## Screening of crystals of space group Cmmm for a target density

Among 13 crystals of space group Cmmm, a crystal with a density of 15.823 g/cm³ (tolerance 0.400 g/cm³) was sought. Each candidate was calculated in turn with PBEsol in the unnamed code.

For all candidates, the mean atomic mass was available beforehand, as listed below.

```
candidate  mean atomic mass (u)
TiNbMo2                   83.17
NbNF                      41.97
Ta2S5                     74.60
HfTi2N                    72.06
TaVS5                     56.03
ZrHfTi2N2                 65.58
Y2AlGaPd8                 93.82
Hf2TiN                   104.71
Ta5Mo                    166.78
Y2AlGaPt8                152.93
Y2AlGaNi8                 62.01
Hf3TiN4                   79.92
NbW7                     172.47
```

Earlier results for crystals of space group Cmmm showed that those with a higher mean atomic mass mostly had a higher density. This trend was used to choose the next candidate.

The search started with Hf3TiN4, which gave 12.127 g/cm³. To bring the value up, a higher mean atomic mass was needed. Y2AlGaPd8, at 93.82 u, was calculated and returned 9.156 g/cm³. With Y2AlGaPd8, the value moved away from the target even though the mean atomic mass suggested otherwise. The search continued with this in mind. Since the value fell short of the target, Ta5Mo was chosen for its higher mean atomic mass of 166.78 u. The result was 16.082 g/cm³. This crystal matched the requirement, and the search ended after three runs.